Finding a crystal with the wanted Debye temperature among crystals of space group P1

We look for a crystal with a Debye temperature of 493 K, give or take 10 K, among 12 crystals of space group P1. The Debye temperature is computed for one candidate after another, with PBEsol in the unnamed plane-wave code. The following table gives the known mean atomic mass of each candidate.

| candidate | mean atomic mass (u) |
|---|---|
| AlGaCu2SeS3 | 50 |
| ZrTiV2O8 | 31 |
| Ga2CuAgTe2SeS | 85 |
| Cd2SiGeAsP3 | 62 |
| MgGa2Te3Se | 89 |
| AlInCu2SeS3 | 56 |
| AlTlCu2SeS3 | 67 |
| Mg2GeSnAs3P | 62 |
| ZrHf2Si3N8 | 46 |
| Sc7Ga5Ge6O30 | 33 |
| Cs3KTl4O4 | 110 |
| Ga2CuAgTeSe3 | 84 |

For crystals of space group P1, earlier calculations suggest that the mean atomic mass and the Debye temperature tend to move in opposite directions: a higher mean atomic mass mostly means a lower Debye temperature. That guides which candidate to try.

Our first calculation is for AlGaCu2SeS3 and gives 355 K.

Below the target. ZrTiV2O8 has a lower mean atomic mass, 31 u, and gives 498 K.

That fits the target of 493 K, so this crystal is the answer.